# Search for the strain along [100] under uniaxial stress that gives Hf3N2O3 (Cmcm) the wanted volume per atom

For Hf3N2O3 (Cmcm), the strain along [100] under uniaxial stress was sought at which the calculated volume per atom equals 13.78 Å³ within 0.01 Å³. All runs used PBEsol in the unnamed code. Runs are restricted to -2.25, -1.5, -0.75 and 0 %.

The search begins at 0 %, where the result is 13.82 Å³. It is known that stretching a crystal usually gives it more volume. With the current value too high, -1.5 % is chosen next and yields 13.75 Å³. Joining the last two runs by a straight line gives an estimate of about -0.86 %, and the closest setting that can be used, -0.75 %, gives 13.78 Å³. That is close enough to 13.78 Å³, and the search concludes after three runs.